**Dependence of the change in volume per atom of YScO3 (R-3c) on the pressure and search for a target value**

For YScO3 (R-3c), the pressure is sought at which a change in volume per atom of −3.36 % is obtained, with a tolerance of 0.10 %. All runs were carried out with r2SCAN in VASP. The settings accessible to the calculations are restricted to 1.5, 3, 4.5 and 6 GPa.

The initial run is performed at 3 GPa and gives −1.78 %. This value is too high. Since a single run does not show in which direction the setting must be changed, a second calculation is performed at 6 GPa, which gives −3.41 %. This result meets the target within the tolerance. The search was accordingly concluded, two runs having been made in all.